Adjusting pressure to reach a target static permittivity in SiO2 (P4_12_12)

Goal: find the pressure at which the static permittivity of SiO2 (P4_12_12) equals 5.2 to within 0.1. Method: PBEsol calculations in VASP 6.6.1. Only the following settings can be used in a run: 0, 4, 8 and 12 GPa.

The first setting tried is 0 GPa, which gives 4.0. The result of the first run, made at the edge of the range of settings, was below the target. This leaves settings on one side only. Of these, 8 GPa is run next, with the result 4.9. A linear estimate from the last two runs puts the target near 10.7 GPa. We use the closest available setting, 12 GPa. It gives 5.2. No further runs are needed, because this value is within the tolerance. In total, the search took three runs.